Change in volume per atom among lead-doped crystals that contain tellurium

The search looked for a change in volume per atom of 0.25 %, within 0.04 %, among 12 lead-doped crystals that contain tellurium. Each candidate was calculated in turn in GPAW at the PBE+D3(BJ) level.

Values of distance to the site's neighbours from earlier calculations were available for all candidates and are given below.

```
candidate    crystal structure                                                              defect  mean distance to neighbours (Å)
BiSb3Te4Se2                 Cm                                          Pb-doped, cell of 30 atoms                             3.15
Ga4Te3S                   P3m1  Pb-doped, −2% biaxial strain in the (0001) plane, cell of 32 atoms                             2.84
BiSb3Te4S2                  Cm                                          Pb-doped, cell of 30 atoms                             2.94
Ga2In2TeSe3               P3m1                                          Pb-doped, cell of 32 atoms                             2.80
GaInTe2                  P-6m2                                          Pb-doped, cell of 32 atoms                             2.97
Ga3InTeSe3                P3m1                                          Pb-doped, cell of 32 atoms                             2.88
GaIn3Te2Se2               P3m1                                          Pb-doped, cell of 32 atoms                             2.86
In4TeSe2S                 P3m1                                          Pb-doped, cell of 32 atoms                             2.88
GaTe                     P-6m2                                          Pb-doped, cell of 32 atoms                             2.90
GaSbTeSe2                  R3m                                          Pb-doped, cell of 35 atoms                             3.02
BiTe                     P-3m1                                          Pb-doped, cell of 36 atoms                             3.20
In2BiSbTe6                  Cm                                          Pb-doped, cell of 30 atoms                             3.14
```

The choice of candidates followed earlier results for lead-doped crystals that contain tellurium, in which a larger distance to the site's neighbours mostly came with a smaller change in volume per atom.

1. The first candidate was Pb-doped Ga4Te3S, whose change in volume per atom came out as 0.32 %.
2. A candidate with a larger distance to the site's neighbours was needed because the result was too high. Pb-doped Ga3InTeSe3, with 2.88 Å, gave 1.03 %.
3. For Pb-doped Ga3InTeSe3, the result departed from the target in spite of its distance to the site's neighbours, so the rule of thumb did not fully hold. To bring the value down, Pb-doped GaSbTeSe2 was calculated next, its distance to the site's neighbours being 3.02 Å and thus larger. The result was 0.50 %.
4. The result was too high, so a crystal with a larger distance to the site's neighbours was taken next: Pb-doped In2BiSbTe6, whose distance to the site's neighbours is 3.14 Å. It gave 0.41 %.
5. The value lay above the target, so Pb-doped BiTe, with a larger distance to the site's neighbours (3.20 Å), followed. It gave 0.23 %.

As this crystal met the target of 0.25 %, it was taken as the result of the search.